Searching crystals of space group P3m1 that contain phosphorus for a target minimum optical phonon frequency

This search goes through 12 crystals of space group P3m1 that contain phosphorus looking for a minimum optical phonon frequency of 133.2 cm⁻¹ within 4.0 cm⁻¹. The minimum optical phonon frequency of each candidate comes from a separate PBEsol calculation in VASP.

For every candidate the mean atomic mass is known in advance, as shown here.

| candidate | mean atomic mass (u) |
|---|---|
| B2AsP | 32 |
| Al2GaAs2P | 51 |
| CaMg2AsP | 39 |
| AlGaTlP3 | 66 |
| AlGaAsP | 51 |
| SrMg2AsP | 48 |
| LiCrPBr | 42 |
| GaB2As2P | 45 |
| AlIn2Sb2P | 89 |
| InBAsP | 58 |
| In2TlP3 | 88 |
| Al3P2N | 26 |

Previous results for crystals of space group P3m1 that contain phosphorus show minimum optical phonon frequency mostly decreasing as mean atomic mass increases, so the candidates are chosen with that in mind.

To begin, we calculate AlIn2Sb2P and obtain 26.9 cm⁻¹.

The result is below the target. Next is CaMg2AsP, whose mean atomic mass is lower at 39 u, and it comes out at 134.4 cm⁻¹.

Since the value is within the tolerance, this is the crystal the search was meant to find.